In this example we ask at which share of Hf replaced by Sc the volume per atom of HfN (rock salt) reaches 11.554 Å³, within 0.010 Å³. We answer the question with calculations using PBE in the unnamed plane-wave code. The available settings are limited to 0, 25, 50 and 75 %, and the answer must be sought among these.

We begin at 0 % and obtain 11.760 Å³. Since the first run sat at the edge of the available settings and its value was too high, the remaining settings all lie on one side. Of these, 25 % is tried next and gives 11.651 Å³.

If we draw a straight line through the last two runs, it meets the target at roughly 47 %. We therefore take the nearest available setting, 50 %, and obtain 11.556 Å³. Since this value is close enough to the target of 11.554 Å³, the search is complete. It took three runs.